We search among 13 films that contain germanium for one with a surface energy of 0.67 J/m² within 0.06 J/m², computing one candidate after the other with HSE06 in the unnamed code. From earlier calculations we already know the mean nearest-neighbour distance of every candidate. The table collects these values.

```
candidate	crystal structure	film	mean nearest-neighbour distance (Å)
Zn2GeSnAs4(100)	I-4	14.4 Å	2.456
Ag2GeTeS2(010)	Imm2	17.8 Å	2.377
MgGeO3(10-11)	R-3	4.1 Å	1.885
Ga2GeTe(110)	I-42d	12.6 Å	2.515
HfGeO4(101)	I4_1/a	8.8 Å	1.810
Ca2Ge3O8(110)	C2/m	5.1 Å	1.833
SrGeF6(110)	Fm-3m	11.9 Å	1.866
GeO2(10-11)	P3_121	3.4 Å	1.851
In2GeTe(110)	I-42d	4.5 Å	2.684
ZnGeO3(100)	Pnma	5.1 Å	1.846
IrGeP(100)	Pmn2_1	10.1 Å	2.335
GeSn4Te5(100)	I4	19.7 Å	2.908
MgAg2GeTe4(100)	I-42m	9.5 Å	2.631
```

Earlier results on films that contain germanium guide the search. In that group, crystals whose mean nearest-neighbour distance is larger mostly have a lower surface energy.

The search begins with GeSn4Te5(100) and obtains 0.19 J/m². Since the value is too low, we choose MgAg2GeTe4(100), with a smaller mean nearest-neighbour distance of 2.631 Å, and obtain 0.53 J/m². A linear estimate from the last two results suggests a mean nearest-neighbour distance of roughly 2.517 Å. The closest remaining candidate is Ga2GeTe(110) (2.515 Å), which yields 0.56 J/m². We need a smaller mean nearest-neighbour distance and take Zn2GeSnAs4(100), with 2.456 Å. It returns 0.87 J/m². The search uses four runs in total. Its results and its guiding rule narrow the mean nearest-neighbour distance down to the range between 2.456 Å and 2.515 Å. The list of untried candidates contains nothing in that range, so we end the search with Ga2GeTe(110) as the closest case, at 0.56 J/m².